Which pressure gives SiO2 (P3_121) a c-axis lattice thermal conductivity at 300 K of 18.8 W/(m K), within 0.8 W/(m K)? We find out by calculation with PBEsol in VASP. Runs are available only at 0, 2, 4 and 8 GPa.

First run: at 0 GPa, the result is 7.3 W/(m K). The first run used an extreme setting. Its value is too low. Only settings on one side remain. The next run uses 2 GPa. It gives 12.3 W/(m K). A linear estimate from the last two runs points to about 4.6 GPa. The closest setting we can use is 4 GPa. The result there is 16.4 W/(m K). The last step helped but fell short. Going on to 8 GPa gives 20.6 W/(m K). No available setting meets the target of 18.8 W/(m K). The neighbours 4 GPa and 8 GPa bracket it. Both results miss by more than the tolerance. The nearer one is 8 GPa, at 20.6 W/(m K). Between the two, a straight line crosses the target near 6.3 GPa.